Which biaxial strain in the (001) plane gives SiGe5N8 (F-43m) the wanted minimum direct gap

Using GPAW 26.7.0 with GLLB-SC, runs for SiGe5N8 (F-43m) at different values of biaxial strain in the (001) plane are made until the minimum direct gap comes within 0.020 eV of 3.517 eV. Structures were relaxed beforehand with PBEsol. We can run at -3, -2, -1 and 0 %, with nothing in between.

The search starts at -2 %, which gives 3.570 eV.

Above target so far. To find out which way to go, the next run is at -3 % and gives 3.461 eV.

Search ends without a match. The target of 3.517 eV lies between the results for -3 % and -2 %, which are neighbouring settings, but neither is within tolerance. Closest is -2 % at 3.570 eV. A straight line between the two results reaches the target at about -2.5 %.